Al3GaIn2N6 (Cm): setting the volume per atom with the biaxial strain in the (001) plane

Using PET-OMat-S in UPET, we look for the biaxial strain in the (001) plane that brings the volume per atom of Al3GaIn2N6 (Cm) to 12.34 Å³, with a tolerance of 0.02 Å³. The available settings are limited to -2.25, -1.5, -0.75 and 0 %.

The first run, at 0 %, gives 12.45 Å³. Our current value is too high, and stretching a crystal usually gives it more volume. The search therefore moves to -1.5 %, which gives 12.21 Å³.

A linear estimate from the last two runs points to about -0.69 %. The nearest setting we can use is -0.75 %, and it gives 12.33 Å³. The result falls within the tolerance, so the search is finished after three runs.